**Finding a wanted elastic constant C13 among crystals of four elements**

The task is to identify, from 11 crystals of four elements, a crystal whose elastic constant C13 equals 108 GPa within 5 GPa. I proceed candidate by candidate, calculating the elastic constant C13 with PET-OMat-S in UPET 0.3.1. For each candidate I already have the volume per atom from previous calculations, which the following table lists.

```
candidate    structure  volume per atom (Å³)
Ti3Nb2MoN6      P4/mmm                 10.24
LaScAl2N4         R-3m                 11.41
HfTi2RuO8         P422                 10.07
Rb4CrPtF12        R-3m                 18.73
LiY3Hg2Pd2        R-3m                 24.60
Al4GaInN6         P3m1                 11.66
Al3In2SbAs4        R3m                 27.18
Al4InBN6          P3m1                 10.73
K2InAuI6        P4/mmm                 42.06
TaAlRhRu          P4mm                 14.84
VGaPb2O6        P4/mmm                 12.19
```

To choose among the candidates, I rely on a trend seen in earlier results for crystals of four elements: where the volume per atom is larger, the elastic constant C13 is mostly lower.

For Al3In2SbAs4, the first candidate, I obtain 29 GPa. Since the value falls short of the target, the next candidate should have a smaller volume per atom. I chose VGaPb2O6 (12.19 Å³) and obtained 111 GPa. With this, I have found the crystal sought. The search took two runs.